Screening crystals of space group I4/mmm for a target volume per atom

This search goes through 12 crystals of space group I4/mmm to find one with a volume per atom of 24.192 Å³ within 0.500 Å³. The calculations use r2SCAN in GPAW, one crystal at a time. Each candidate's mean atomic mass, which is known beforehand, is given below.

| candidate | mean atomic mass (u) |
|---|---|
| Si | 28 |
| BaCaPd4Bi4 | 144 |
| BaCaPd4As4 | 90 |
| SrCu2P2 | 55 |
| MgCu2S2 | 43 |
| Bi2SeO2 | 106 |
| TlAg2Se2 | 116 |
| Bi2Cl5F | 77 |
| Zr2Zn | 83 |
| Sr2SnO4 | 51 |
| BaCaPd4Sb4 | 109 |
| Cr2Al | 44 |

Earlier results for crystals of space group I4/mmm show that those with a higher mean atomic mass mostly have a larger volume per atom. This guides the choice of the next candidate. The search begins with Zr2Zn. Its calculated volume per atom is 20.362 Å³. Since the value is too low, the next candidate is Bi2SeO2, with a higher mean atomic mass of 106 u. Its result is 18.615 Å³. The step to Bi2SeO2 increased the distance to the target. Clearly the mean atomic mass does not account for everything, so we continue. To bring the value up, we go to a higher mean atomic mass. The candidate BaCaPd4Bi4, at 144 u, gives 26.720 Å³. To bring the value down, we go to a lower mean atomic mass. The candidate TlAg2Se2, at 116 u, gives 24.506 Å³. The search is complete after four runs, with this crystal as the result.